The minimum direct gap we want: a search through crystals of three elements

The task is to find, among 11 crystals of three elements, one whose minimum direct gap is 2.4 eV, within 0.1 eV. I calculate candidates one by one with LDA in CP2K. I start from the known mean atomic mass of the candidates, listed here.

<table>
<tr><th>candidate</th><th>mean atomic mass (u)</th></tr>
<tr><td>Bi4Te3S3 (Cm)</td><td>131</td></tr>
<tr><td>Cd3HgTe4 (P-43m)</td><td>131</td></tr>
<tr><td>Na2CdSe2 (Ibam)</td><td>63</td></tr>
<tr><td>Cd3SeS2 (Cm)</td><td>80</td></tr>
<tr><td>Cd4HgS5 (Imm2)</td><td>81</td></tr>
<tr><td>TiSiC2 (P3m1)</td><td>25</td></tr>
<tr><td>Al7SbAs6 (I-4m2)</td><td>54</td></tr>
<tr><td>YSbO4 (I4_1/amd)</td><td>46</td></tr>
<tr><td>Zn3CdS4 (P-4m2)</td><td>55</td></tr>
<tr><td>Si3Ge3N8 (R3)</td><td>30</td></tr>
<tr><td>MgSnO3 (R-3)</td><td>38</td></tr>
</table>

I let earlier results for crystals of three elements guide the choice. In those, the minimum direct gap is mostly smaller where the mean atomic mass is higher. Zn3CdS4 goes first, at 1.6 eV. That is too low, so I take a crystal with a lower mean atomic mass next: Si3Ge3N8, whose mean atomic mass is 30 u. It gives 3.6 eV. A linear estimate places the target at a mean atomic mass near 45 u. Among the remaining crystals, YSbO4 with 46 u is closest. It gives 2.4 eV. This lies within the tolerance, so the search ends with this crystal after three runs.